The question is which of 10 crystals of four elements has a minimum direct gap of 2.6 eV, within 0.1 eV. The minimum direct gap is calculated with PBEsol in VASP, one candidate at a time. Values of the mean nearest-neighbour distance from earlier calculations are available for all candidates and are shown below.

\begin{tabular}{lrr}
\hline
candidate & structure & mean nearest-neighbour distance (Å) \\
\hline
YSc3B2N6 & Cm & 1.6858 \\
Ba2LiGaO4 & P4/mmm & 2.0803 \\
Pb6Te2SeS3 & P3m1 & 2.9290 \\
BaTiPb2O6 & P4mm & 2.1174 \\
AlGaIn2S6 & P-6m2 & 2.4292 \\
Ba2SrZr3O9 & P4/mmm & 2.2504 \\
Mg2Zn2CdS5 & R3m & 2.3770 \\
ZrSi4GeN8 & Pm & 1.7706 \\
Ti2SnPb3O9 & P4mm & 2.0490 \\
ZrSi2GeO8 & P-1 & 1.8148 \\
\hline
\end{tabular}

Within crystals of four elements, previous results suggest that a larger mean nearest-neighbour distance usually comes with a smaller minimum direct gap, so the mean nearest-neighbour distance serves as a guide. The crystal Mg2Zn2CdS5 comes first, and its minimum direct gap turns out to be 1.7 eV. To bring the result up, a crystal with a smaller mean nearest-neighbour distance is needed, and Ti2SnPb3O9, with a mean nearest-neighbour distance of 2.0490 Å, gives 2.1 eV. As the result is too low, the search moves to a smaller mean nearest-neighbour distance and takes ZrSi2GeO8 (1.8148 Å), which comes out at 2.5 eV. This meets the target of 2.6 eV within the tolerance, so this crystal is the match, after three runs.